# The strain along [0001] under uniaxial stress that brings WMoN2 (P-3m1) to a chosen density

At what strain along [0001] under uniaxial stress does the density of WMoN2 (P-3m1) reach 12.67 g/cm³, within 0.01 g/cm³? Calculations with PBE in Quantum ESPRESSO 7.5 answer the question. The calculations could be run only at -3.6, -2.4, -1.2 and 0 %.

A first run at 0 % returns 12.61 g/cm³. The result is too low. Basic physics says that stretching a crystal usually lowers its density. This makes -1.2 % the sensible next setting. It returns 12.67 g/cm³. The value falls within the tolerance. With two runs, the search is complete.